**Films with (110) faces: picking a crystal with the desired density of states near the Fermi level**

The question is which of these 11 films with (110) faces has a density of states near the Fermi level of 0.586 states/eV per atom, within 0.030 states/eV per atom. The density of states near the Fermi level is calculated with r2SCAN in the unnamed plane-wave code, one candidate at a time.

Here is the mean nearest-neighbour distance of each candidate, taken from earlier calculations:

```
candidate,crystal structure,film,mean nearest-neighbour distance (Å)
RuSi(110),CsCl type,10.2 Å,2.4735
TiN(110),rock salt,13.4 Å,2.0594
Y4TaN5(110),I4,10.5 Å,2.2100
CrAl(110),P4/nmm,12.6 Å,2.4335
AlCoAg(110),I4mm,6.1 Å,2.4477
MoB4(110),Immm,7.6 Å,1.8224
Pd4As4TeSe3(110),–,"9 Å, Te at the surface",2.4604
ScHfCu2(110),P4/mmm,11.3 Å,2.6834
MgSc(110),CsCl type,10.1 Å,3.0990
Li(110),fcc,9.2 Å,3.0674
ThSi2(110),I4_1/amd,7.2 Å,2.6159
```

For films with (110) faces, earlier results link a larger mean nearest-neighbour distance to a higher density of states near the Fermi level in most cases. This is used to pick the next candidate.

1. First up is AlCoAg(110). Its density of states near the Fermi level comes out at 0.660 states/eV per atom.
2. To bring the value down, the next candidate has a smaller mean nearest-neighbour distance: CrAl(110) (2.4335 Å). The result is 0.568 states/eV per atom.

That matches the target within the tolerance, so the search stops with this crystal.